Which of 10 crystals of space group I-4m2 has a formation energy of −2.827 eV/atom, within 0.100 eV/atom? We calculate the formation energy one candidate at a time with PBE in CP2K 2026.2.

Below, each candidate is given with its volume per atom from prior calculations.

| candidate | volume per atom (Å³) |
|---|---|
| LaLuV2O8 | 14.35 |
| HfCoPtSi2 | 14.68 |
| MgCd2S3 | 25.53 |
| ZrSiO4 | 11.77 |
| Al2InAs2N | 19.75 |
| MgHg2S3 | 25.96 |
| MgZn2S3 | 21.32 |
| LaV2InO8 | 14.23 |
| AlGa2As2N | 19.25 |
| ZrHfSiGeO8 | 11.47 |

Earlier results for crystals of space group I-4m2 show that a larger volume per atom mostly goes with a higher formation energy, which guides the choice of candidates.

1. For HfCoPtSi2, the first candidate, the formation energy comes out as −0.742 eV/atom.
2. The value is too high. Next comes ZrHfSiGeO8, with a smaller volume per atom of 11.47 Å³, giving −2.812 eV/atom.

After two runs, ZrHfSiGeO8 satisfies the target with a value of −2.812 eV/atom.